Tuning the uniaxial stress of Mg4MnO5 (R-3m) through the strain along [0001] under uniaxial stress

To find the strain along [0001] under uniaxial stress at which Mg4MnO5 (R-3m) has a uniaxial stress of 2.1 GPa, within 0.4 GPa, a series of MACE-MPA-0 calculations was run in MACE. Runs can be performed at -1.6, -0.8, +0.8 and +1.6 %, and at no settings in between.

At −0.8 %, the first calculation gives a value of −2.2 GPa. At this point the result is too low. It is known that more stretching needs more tensile stress. This points the search toward +0.8 %, where the value is 2.2 GPa. The value is close enough to the target, and the search ends after two runs.